# Locating a chosen density within crystals that contain scandium

Which of 15 crystals that contain scandium has a density of 7.6 g/cm³, within 0.1 g/cm³? To answer this, I calculated the density of one candidate after another with SevenNet-0+D3(BJ) in SevenNet 0.13.0.

The table below gives the known mean atomic mass for every candidate.

```
candidate,structure,mean atomic mass (u)
Sc2ZrPbO6,P4/mmm,48
ScAlGa2O6,R3,31
YSc6N7,Immm,33
NaScTi2O6,Fm-3m,26
LaScBi2O6,R3,70
Sc2H3Br3,R32,42
ScAlO3,R3c,24
ScIn3O6,P-3m1,49
Sc2SiGeO7,C2/m,28
Ca2ScNbO6,P4/mmm,31
La2ScTaO7,Cmmm,56
Sc5GaN6,C2/m,32
Sc2AlInN4,Pmma,36
Sc3BiO6,R3,44
YScAl2O6,P2_1/c,28
```

Among crystals that contain scandium, a higher mean atomic mass has mostly gone with a higher density in earlier results, and I chose candidates accordingly. The first candidate is Sc2H3Br3, whose density comes out as 4.2 g/cm³. Because this is too low, I picked LaScBi2O6 next, with a higher mean atomic mass (70 u). The calculation yields 7.5 g/cm³. The search therefore ends here, with this crystal as the one sought.